Which biaxial strain in the (0001) plane gives the wanted volume per atom for Hf4AlN3 (P6_3/mmc)

Question: at which biaxial strain in the (0001) plane does the volume per atom of Hf4AlN3 (P6_3/mmc) come to 13.76 Å³, within 0.01 Å³? I answer it with PET-MAD-S 1.6 calculations in UPET. I can only run the calculation at 0, +0.5, +1 and +1.5 %.

I start at +0.5 %. It gives 13.68 Å³. The value so far is too low. Since stretching a crystal usually gives it more volume, I moved to +1.5 %, which gave 13.84 Å³. A linear estimate gives about +1.00 %. I take +1 %, the nearest setting, and get 13.76 Å³. That is within the tolerance, so I stop here.